It was to be determined at which pressure the band gap of AlH3 (R-3c) comes to 3.511 eV within 0.030 eV. Calculations were performed with VASP at the r2SCAN level. The accessible settings are restricted to 0, 1.5, 3 and 4.5 GPa, and no runs are possible at any other value.

At 1.5 GPa, a value of 3.331 eV was obtained in the first run. The first value lies below the target. To establish which way to proceed, a second run was carried out at 3 GPa. The result was 3.493 eV. The target of 3.511 eV is thus met within the tolerance, and the search is ended after two runs.